# Dependence of the band gap of GeSnSe2 (Pmn2_1) on biaxial strain in the (010) plane

Calculations with SCAN in GPAW are used to locate the biaxial strain in the (010) plane at which the band gap of GeSnSe2 (Pmn2_1) equals 0.408 eV to within 0.020 eV. The structures had been relaxed with rev-vdW-DF2 before these calculations. Runs are available only at -0.8, 0, +0.8 and +1.6 %.

A first calculation at 0 % yields 0.590 eV. Since the result lies above the target and the direction of change is not yet known, a second run follows at −0.8 %: 0.407 eV. The result matches the target of 0.408 eV within the tolerance, so the search stops after two runs.